The mean nearest-neighbour distance of Ge (diamond) depends on the share of Ge replaced by C. We look for the setting that gives 1.5147 Å, within 0.0400 Å. Each run uses PBEsol in the unnamed code. The runs exist for 0, 25, 50, 87.5 and 100 %, and for no other settings.

We start at 0 %. The result is 2.4579 Å. The first run used a setting at one end of the range and gave a value that is too high. Only settings on one side remain. The next run therefore uses 50 %, which gives 1.9768 Å. The last two runs give a linear estimate of about 98 %. We choose 100 %, the closest setting, and find 1.5388 Å. The result is within the tolerance, so no further run is needed.